### Tuning the lattice parameter b of Si2Sn (Cm) by share of Si replaced by Ge

Goal: a lattice parameter b of 4.217 Å for Si2Sn (Cm), within 0.004 Å, set by share of Si replaced by Ge. All runs are GFN1-xTB calculations in tblite. Only the following settings are available for runs: 0, 12.5, 62.5, 75 and 100 %.

Starting at 100 % gives 4.256 Å.

The first run already used a setting at the end of the range, and its value came out too high. That leaves only the settings on one side of it, so the next run uses 62.5 %. It gives 4.208 Å.

From a straight line through the last two points, the target lies near 70 %. At 75 %, the nearest setting, the result is 4.218 Å.

This is close enough to 4.217 Å. The search is complete.